**Candidate search for a specified band gap among crystals that contain aluminium**

Among 11 crystals that contain aluminium, a crystal with a band gap of 6.089 eV, within 0.200 eV, was sought. Candidates were calculated one after another using PBE0 in VASP. Before these calculations, the structures had been relaxed with LDA.

The table below gives the known mean atomic mass of each candidate.

| candidate | structure | mean atomic mass (u) |
|---|---|---|
| Al3AsP2 | P3m1 | 36.3 |
| AlIn3B2N6 | P31m | 39.8 |
| ScAlO3 | R3c | 24.0 |
| AlIn4As2P3 | Cm | 72.9 |
| Sc2AlIn3N6 | P31m | 45.4 |
| Sc2AlInO6 | R3 | 32.8 |
| InAlN2 | P3m1 | 42.5 |
| AlGa2InO6 | R3 | 37.7 |
| YAlO3 | P3m1 | 32.8 |
| AlN | wurtzite | 20.5 |
| Al4Sb2AsP | I-4 | 57.2 |

The choice was guided by earlier results for crystals that contain aluminium: in most of them, a higher mean atomic mass came with a smaller band gap.

For the first candidate, Sc2AlIn3N6, the calculated band gap was 3.397 eV. To bring the value up toward the target, ScAlO3 was taken next for its lower mean atomic mass of 24.0 u. The result was 7.532 eV. Being too high, the value called for a crystal with a higher mean atomic mass. Al3AsP2, at 36.3 u, was chosen and gave 2.708 eV. Being too low, the value called for a crystal with a lower mean atomic mass. Sc2AlInO6, at 32.8 u, was chosen and gave 6.228 eV. Its result lay close enough to the target of 6.089 eV, so this was the crystal that was looked for.